### A worked search: defect formation energy across zinc vacancies

Which of 12 zinc vacancies has a defect formation energy of 4.196 eV, to within 0.200 eV? We calculate the defect formation energy for one candidate at a time, using PBE in VASP.

Earlier calculations give the outward shift of the neighbours for every candidate, as shown here.

| candidate | crystal structure | defect | mean outward shift of neighbours (Å) |
|---|---|---|---|
| Mg2ZnCu3 | R-3m | Zn vacancy, cell of 23 atoms | -0.1 |
| Zn2Cd2TeS3 | Pmm2 | Zn vacancy (next to 2 S and 2 Te), cell of 31 atoms | -0.1 |
| ZnS | R3m | Zn vacancy (site 5 of 5), cell of 29 atoms | 0.0 |
| Mg3ZnO4 | Pm-3m | Zn vacancy, cell of 31 atoms | 0.1 |
| Zn6SeS5 | P3m1 | Zn vacancy (site 5 of 6), cell of 35 atoms | -0.2 |
| Mg2ZnO3 | Immm | Zn vacancy, cell of 29 atoms | 0.1 |
| Zn4CdSeS4 | Imm2 | Zn vacancy (site 2 of 4), cell of 29 atoms | 0.0 |
| Zn2Ni3O8 | P6_3mc | Zn vacancy (6-fold site), cell of 25 atoms | 0.1 |
| ZnTe | Imm2 | Zn vacancy, −3% biaxial strain in the (110) plane, cell of 31 atoms | -0.2 |
| ZnSnO3 | R-3 | Zn vacancy, cell of 39 atoms | 0.1 |
| MgZn2O3 | Cmc2_1 | Zn vacancy (site 2 of 2), cell of 23 atoms | 0.2 |
| ZnCdO2 | Cm | Zn vacancy (site 3 of 3), cell of 35 atoms | 0.5 |

Earlier results for zinc vacancies show that those with a larger outward shift of the neighbours mostly have a higher defect formation energy. We use this to guide our choice.

We begin with the Zn vacancy in Mg2ZnO3, which gives a defect formation energy of 4.543 eV.

The result is above the target, so the next candidate should have a smaller outward shift of the neighbours. We choose the Zn vacancy in ZnS, with 0.0 Å, and get 4.121 eV.

That is close enough to the target of 4.196 eV, so the search ends with this crystal.